## Finding the biaxial strain in the (001) plane that gives SnPb2SeS2 (Imm2) the wanted mean nearest-neighbour distance

The aim was to find the biaxial strain in the (001) plane at which SnPb2SeS2 (Imm2) has a mean nearest-neighbour distance of 2.8776 Å, to within 0.0030 Å, using PBEsol calculations in VASP. Calculations are available only at -3, -1.5, 0, +1.5 and +3 %, so the answer is limited to these settings.

The search began at 0 %, where the value is 2.9180 Å. It is known that stretching a crystal usually moves its atoms apart. As the value so far is too high, the search turned to -1.5 %, where the result was 2.9018 Å. A straight line through the last two runs reaches the target at about -3.7 %. The nearest available setting is -3 %, which gives 2.8761 Å. The result falls within the tolerance, so no further runs are needed. In total the search took three runs.